## Searching among crystals that contain copper for a crystal with a chosen minimum optical phonon frequency

Among 11 crystals that contain copper, one with a minimum optical phonon frequency of 72 cm⁻¹ within 2 cm⁻¹ is sought. The calculations use PET-OMat-S in UPET, one candidate at a time. From earlier calculations, bulk modulus is already known for each candidate:

```
candidate	structure	bulk modulus (GPa)
CuAgBr2	R3m	34
Ti2Al9Ni2Cu2	P3m1	104
MgCu5S6	Cm	75
Cu3Bi	Pmmn	87
Zn3Cu3P4	P-43m	89
Cu2Ag3PdSn2	Pm	93
CaCu2GeSe4	I-42m	47
LaCeCu4	F-43m	75
LiCu4S4	P-3m1	52
NiCuAuSn	Pmm2	117
CoNi2Cu	P4mm	184
```

The choice of candidates draws on earlier results for crystals that contain copper, in which those with a higher bulk modulus mostly show a higher minimum optical phonon frequency.

For the first candidate, Cu3Bi, the minimum optical phonon frequency comes out at 58 cm⁻¹.

The value lies below the target. A candidate with a higher bulk modulus is needed. Ti2Al9Ni2Cu2, at 104 GPa, gives 71 cm⁻¹.

With this result the crystal that was looked for has been found.